This search covers 10 sheets that contain cobalt. The target is a work function of 5.04 eV, within 0.10 eV, calculated with rev-vdW-DF2 in VASP for one candidate at a time.

Earlier calculations give the mean nearest-neighbour distance of each candidate, listed below.

```
candidate          form  mean nearest-neighbour distance (Å)
CoSBr      single layer                               2.2855
FeCoP2S6       2 layers                               2.1106
CoBi2Se4   single layer                               2.7007
CoSnCl6        2 layers                               2.4193
CoNiBr4    single layer                               2.5361
CoSb2Te4   single layer                               2.8373
CoO2       single layer                               1.8678
CoI2           4 layers                               2.6507
CoI2O8         2 layers                               1.8281
CoC2S2N2       2 layers                               1.4060
```

For sheets that contain cobalt, previous results indicate that the work function is mostly smaller where the mean nearest-neighbour distance is larger. Candidates are chosen accordingly. Starting with CoI2O8, the result is 8.10 eV. This is too high, so a crystal with a larger mean nearest-neighbour distance is taken next: CoSb2Te4, whose mean nearest-neighbour distance is 2.8373 Å. It gives 4.24 eV. The last two results, joined by a straight line, point to a mean nearest-neighbour distance near 2.6281 Å. The closest remaining candidate, CoI2 (2.6507 Å), gives 4.80 eV. Drawing a straight line through the two latest results gives a mean nearest-neighbour distance of about 2.5707 Å. CoNiBr4, with 2.5361 Å, is closest among those left and yields 6.02 eV. Status: no match. Wanted mean nearest-neighbour distance: between 2.5361 Å and 2.6507 Å, as inferred from the results so far and the search rule. Untried candidates in that range: none. Closest result: CoI2, 4.80 eV.